Target: a work function of 4.187 eV, within 0.050 eV, among 10 films with (001) faces. Candidates were calculated one by one with PBEsol in GPAW 26.7.0.

The mean nearest-neighbour distance of each candidate is already known from earlier calculations:

```
candidate      crystal structure                     film  mean nearest-neighbour distance (Å)
PdP2(001)                   C2/c                    5.0 Å                                2.239
Ag(001)                      fcc                   12.2 Å                                2.846
NiIrGe(001)               P4/nmm                   18.3 Å                                2.422
HfC(001)               rock salt                    6.9 Å                                2.263
W3Si4Ge2(001)               C2/m                    9.0 Å                                2.542
NaMoF6(001)                Fm-3m                    8.3 Å                                1.929
Nb(001)                        –  10 Å, Nb at the surface                                2.758
NbGe2(001)                I4/mmm                   12.7 Å                                2.668
TiSi2(001)                  Fddd                    8.5 Å                                2.510
RuAs(001)                   Pnma                    6.3 Å                                2.435
```

For films with (001) faces, earlier results show that a larger mean nearest-neighbour distance mostly goes with a smaller work function. The choice of candidate follows this. The search starts with Nb(001), giving 3.670 eV. Too low. A smaller mean nearest-neighbour distance should help, so W3Si4Ge2(001) (2.542 Å) comes next, giving 4.197 eV. This is the crystal sought, so the search ends here.